### Band gap of SiO2 (I-42d) as a function of biaxial strain in the (001) plane

The goal is a band gap of 7.53 eV for SiO2 (I-42d), within 0.02 eV. The setting varied is the biaxial strain in the (001) plane. Calculations use HSE06@PBE in GPAW. The crystal structures were relaxed beforehand with r2SCAN. The available settings are limited to -3, -1.5, 0, +1.5 and +3 %.

A first calculation is made at -3 %. It returns 7.89 eV.

The first run used the setting at one end of the range, and its value is too high. Only settings on one side of it remain. The next run uses 0 %. It gives 7.72 eV.

The linear estimate through the two latest points is +3.4 %. Rounded to an available setting, this is +3 %. The calculation there gives 7.53 eV.

This value lies within the tolerance. The search is complete after three runs.